**Searching films that contain cadmium for a chosen ionisation energy**

Among 8 films that contain cadmium, we look for one whose ionisation energy is 5.745 eV, give or take 0.040 eV, using RPBE in SIESTA 5.4.2 to calculate one candidate after another. Before these calculations, the crystal structures were relaxed with PBE.

From earlier calculations, the band gap of each candidate is already known:

```
candidate,crystal structure,film,band gap (eV)
Cd2HgSeS2(11-20),P3m1,8.5 Å,1.5
Mg3Cd3Te2SeS3(10-10),P31m,13.0 Å,2.0
Mg2ZnCdS4(11-20),P3m1,10.1 Å,2.7
Ba3Cd2As4(010),C2/m,4.7 Å,0.6
Mg2Cd2TeSe3(11-20),P3m1,6.6 Å,2.3
MgCdSe2(10-10),P6_3mc,11.2 Å,1.4
CdPbTe2(11-20),R-3m,4.5 Å,1.2
Cd5Se4S(11-20),R3m,6.5 Å,1.8
```

Among films that contain cadmium, a larger band gap has mostly gone with a higher ionisation energy in earlier results, and the search uses this to pick candidates. For MgCdSe2(10-10), the first candidate, the result is 5.657 eV. The result lies below the target. We move to a crystal with a larger band gap, Cd2HgSeS2(11-20) (1.5 eV), and get 5.572 eV. Here the rule of thumb fails: Cd2HgSeS2(11-20) takes the result away from the target. Clearly the band gap is not the whole story, and the search goes on. Since the result is too low, the search turns to Cd5Se4S(11-20), whose band gap is larger at 1.8 eV. Its result is 5.624 eV. The value is below the target, so the next choice is Mg3Cd3Te2SeS3(10-10), with a larger band gap of 2.0 eV, and it gives 5.778 eV. This is the crystal the search was looking for, found after four runs.